**Adjusting biaxial strain in the (001) plane to reach a target mean nearest-neighbour distance for Cd4Te2SeS (Pm)**

This section determines the biaxial strain in the (001) plane for which the mean nearest-neighbour distance of Cd4Te2SeS (Pm) is 2.7011 Å within 0.0020 Å. All runs use PET-OMat-S in UPET. Runs are available at -2.4, -1.2, 0, +1.2 and +2.4 % and at no intermediate or further settings.

The first calculation is done at 0 % and gives 2.6782 Å.

The result so far is too low. Since stretching a crystal usually moves its atoms apart, the next run used +2.4 %, which gave 2.7015 Å.

This meets the target: at +2.4 %, the value is 2.7015 Å.

An interpolation between the runs gives about +2.36 % for exactly 2.7011 Å.